We look for the biaxial strain in the (001) plane that gives Sc2Si2O7 (C2/m) a band gap of 4.262 eV, within 0.007 eV, using PBEsol calculations in SIESTA. The atomic positions and cell shapes were taken from PBE relaxations done beforehand. The available runs cover -2, -1, 0, +1 and +2 % and nothing in between.

The search opens at 0 %, where the result is 4.217 eV. To see which way the value moves after a first result that is too low, we add a run at +1 % and obtain 4.182 eV.

The last two results, joined by a straight line, suggest about -1.3 %. At -1 %, the nearest setting on offer, the value is 4.244 eV. Treating the change between the last two runs as linear, we expect the target near -1.6 %. The run at -2 %, the nearest available, gives 4.262 eV. The value meets the target of 4.262 eV within the tolerance. The search is complete after four runs.

All of the runs discussed above are gathered here in the order they were performed.

```
strain (%)	band gap (eV)
0	4.217
1	4.182
-1	4.244
-2	4.262
```